### Adjustment of biaxial strain in the (001) plane to meet a volume per atom specification for GeSnPbC (P-4m2)

The task is to locate the biaxial strain in the (001) plane at which GeSnPbC (P-4m2) reaches a volume per atom of 23.538 Å³, with a tolerance of 0.020 Å³. Calculations were done with PBE+D3(BJ) in CP2K 2026.2. Only the following settings can be checked: -2.4, -1.6, -0.8 and 0 %.

At -0.8 %, the starting point, the result is 23.721 Å³.

At this stage the value is too high. Given that stretching a crystal usually gives it more volume, -2.4 % is the setting to try. It returns 23.543 Å³. Since this is within tolerance, the search ends after two runs.